Among 13 crystals that contain vanadium, one with a density of states near the Fermi level of 0.54 states/eV per atom, within 0.01 states/eV per atom, is sought. Each candidate gets its own HSE06 calculation in the unnamed plane-wave code.

The candidates, with mean nearest-neighbour distance as known from earlier calculations:

<table>
<tr><th>candidate</th><th>structure</th><th>mean nearest-neighbour distance (Å)</th></tr>
<tr><td>TaVGe</td><td>I4/mmm</td><td>2.54</td></tr>
<tr><td>Zr2VC3</td><td>P-3m1</td><td>2.23</td></tr>
<tr><td>Nb2V</td><td>I4/mmm</td><td>2.71</td></tr>
<tr><td>V2Co4Si3Ge</td><td>Amm2</td><td>2.31</td></tr>
<tr><td>HfV3C4</td><td>Pm-3m</td><td>2.13</td></tr>
<tr><td>TiVSi2Ge2</td><td>F222</td><td>2.52</td></tr>
<tr><td>NbV2Si6</td><td>C222</td><td>2.48</td></tr>
<tr><td>TiV2C</td><td>Cmcm</td><td>2.20</td></tr>
<tr><td>VRuGe</td><td>P-6m2</td><td>2.52</td></tr>
<tr><td>VGe</td><td>P2_13</td><td>2.42</td></tr>
<tr><td>Ta3VCN3</td><td>P3m1</td><td>2.17</td></tr>
<tr><td>VMo</td><td>CsCl type</td><td>2.63</td></tr>
<tr><td>TaVGe</td><td>P4/nmm</td><td>2.57</td></tr>
</table>

The choice follows earlier results for crystals that contain vanadium: those with a larger mean nearest-neighbour distance mostly have a higher density of states near the Fermi level as well.

The first candidate is TiV2C. Its density of states near the Fermi level comes out as 0.46 states/eV per atom.

To raise the result, the next crystal has a larger mean nearest-neighbour distance: Zr2VC3, at 2.23 Å. Its calculation gives 0.29 states/eV per atom.

Contrary to the rule of thumb, Zr2VC3 moved away from the target, so the mean nearest-neighbour distance is not all that matters. The search continues. To raise the result, the next crystal has a larger mean nearest-neighbour distance: VGe, at 2.42 Å. Its calculation gives 0.34 states/eV per atom.

Since the value is too low, TaVGe (I4/mmm) is tried next for its larger mean nearest-neighbour distance of 2.54 Å. It gives 0.53 states/eV per atom.

Close enough to 0.54 states/eV per atom, so this crystal is the one looked for.